This search aimed to find the biaxial strain in the (11-20) plane that brings the density of Ti8C5 (R-3m) to 4.674 g/cm³, within 0.007 g/cm³. All runs used r2SCAN+D3(BJ)-ATM in the unnamed plane-wave code. Only the settings -1, -0.5, 0, +0.5 and +1 % were available for the runs.

Starting at 0 %, we obtained 4.625 g/cm³. Because stretching a crystal usually lowers its density and the last result was too low, the next setting followed directly: -1 %. Its run gave 4.695 g/cm³.

A linear estimate from the last two runs gave about -0.70 %. At -0.5 %, the nearest available setting, the result was 4.660 g/cm³. We found no setting that hit 4.674 g/cm³ within the tolerance. The neighbouring settings -1 % and -0.5 % fell on either side of it, and the closer result came from -0.5 %, at 4.660 g/cm³. A straight line through both results crossed the target near -0.70 %.